Biaxial strain in the (001) plane needed for a given band gap in HfSiO4 (I4_1/amd)

Calculations with r2SCAN, run in VASP, were used to find the biaxial strain in the (001) plane that brings the band gap of HfSiO4 (I4_1/amd) to 6.086 eV, allowing a deviation of 0.009 eV. For this question the available runs cover -1, -0.5, 0, +0.5 and +1 % only.

The search begins at +1 %, where the result is 5.924 eV. The opening run sat at the end of the available range and fell short of the target. Only one direction is left to try, so +0.5 % follows, with a result of 5.971 eV. By a linear estimate from the last two runs, the target should lie near -0.72 %. Using the closest available setting, -0.5 %, gives 6.062 eV. Since the target has not yet been reached, the search continues in the same direction to -1 %, where the result is 6.106 eV. The search ends without a setting inside the tolerance. The target of 6.086 eV lies between the results for -1 % and -0.5 %, which are neighbours among the available settings, but both miss it. The closest is -1 %, with 6.106 eV. Interpolating linearly between them places the target at roughly -0.77 %.